## Selecting one of the crystals of space group C2 by its minimum direct gap

The search covers 10 crystals of space group C2. The goal is a minimum direct gap within 0.20 eV of 1.71 eV, computed with r2SCAN+D3(BJ) in the unnamed code for one candidate after another. Earlier calculations give the formation energy of each candidate:

| candidate | formation energy (eV/atom) |
|---|---|
| AlGa2In3P6 | -0.45 |
| NbBr2O | -1.90 |
| GaPSe2S2 | -0.47 |
| BiTeS2 | -0.23 |
| AlGa2In3As6 | -0.41 |
| MgSi2GeO7 | -2.71 |
| NbI2O | -1.63 |
| InPSe2S2 | -0.46 |
| MgHfSi2O7 | -3.28 |
| AlPSe2S2 | -0.61 |

The choice follows a trend from earlier results for crystals of space group C2: where the formation energy is higher, the minimum direct gap is mostly smaller.

AlPSe2S2 is calculated first and gives 2.11 eV.

The result lies above the target. A crystal with a higher formation energy comes next, AlGa2In3As6 (-0.41 eV/atom), and gives 0.70 eV.

The last two results, joined by a straight line, point to a formation energy of roughly -0.55 eV/atom. Among those left, GaPSe2S2 is closest at -0.47 eV/atom, and its result is 2.32 eV.

This is too high, so the next candidate has a higher formation energy: AlGa2In3P6, at -0.45 eV/atom. It gives 1.73 eV.

That matches the target of 1.71 eV, and the search among the crystals stops here.